The task is to find, among 11 crystals of four elements, one whose minimum direct gap is 1.754 eV within 0.100 eV. The minimum direct gap comes from r2SCAN+rVV10 calculations in the unnamed code, run for one candidate at a time. All geometries come from an earlier relaxation with PBEsol.

The following list gives the mean atomic mass of each candidate, known in advance.

```
candidate     structure  mean atomic mass (u)
Ge2SnTe2Se           P1                   100
Sr3Zr2TiO9         Cmmm                    42
Li2WPbO6           P4/m                    50
BaSc2HfO6        P4/mmm                    50
Mg2ZnHgS4            Cm                    55
Sc2AlGaO6            R3                    28
Zr2Hf2TiO10        R-3m                    50
ZnCd2HgS4            Cm                    77
TaNbAl2O8            Cm                    38
ZnHgPb2S4            Cm                   101
Zr3Ti2Pb5O15         Cm                    66
```

Among crystals of four elements, a higher mean atomic mass has mostly gone with a smaller minimum direct gap in earlier results, so the next candidate is chosen accordingly.

For ZnHgPb2S4, the first candidate, the result is 1.168 eV. That is too low, so the next pick has a lower mean atomic mass: Ge2SnTe2Se, with 100 u. It gives 0.464 eV. The result for Ge2SnTe2Se moved away from the target, against the rule of thumb, so the mean atomic mass is not all that matters here. The search goes on. To bring the value up, the next candidate has a lower mean atomic mass: ZnCd2HgS4 (77 u). The result is 0.836 eV. Since the value falls short, a candidate with a lower mean atomic mass comes next. That is Mg2ZnHgS4 (55 u), which gives 1.803 eV. This is close enough to 1.754 eV, and the search ends here after four runs.